One candidate at a time, LDA calculations in VASP give the band gap of 13 crystals of space group P3m1 that contain nitrogen, until one reaches 0.997 eV within 0.100 eV. The underlying structures come from a prior relaxation with PBEsol. The table lists the known mean atomic mass of every candidate.

| candidate | mean atomic mass (u) |
|---|---|
| Al2GaN3 | 27.62 |
| ScGaN2 | 35.67 |
| ScGaInN3 | 45.25 |
| GaInAsN | 68.37 |
| GaAs2N3 | 43.60 |
| GaInSbN | 80.08 |
| ZrTiWN3 | 60.83 |
| ZrHf2MoN4 | 75.02 |
| ScAlN2 | 24.99 |
| InAlN2 | 42.45 |
| AlGaAsN | 46.41 |
| ScInN2 | 46.95 |
| AlBN2 | 16.45 |

Earlier results for crystals of space group P3m1 that contain nitrogen show that those with a higher mean atomic mass mostly have a smaller band gap, which guides the choice.

The band gap of Al2GaN3, the first candidate, comes out as 3.149 eV. This is too high, so a crystal with a higher mean atomic mass is next: ZrTiWN3, at 60.83 u. It gives 0.000 eV. A linear estimate from the last two results gives a mean atomic mass of about 50.32 u. The closest remaining candidate, ScInN2 at 46.95 u, yields 1.063 eV. This lies within tolerance, so this crystal is the one sought.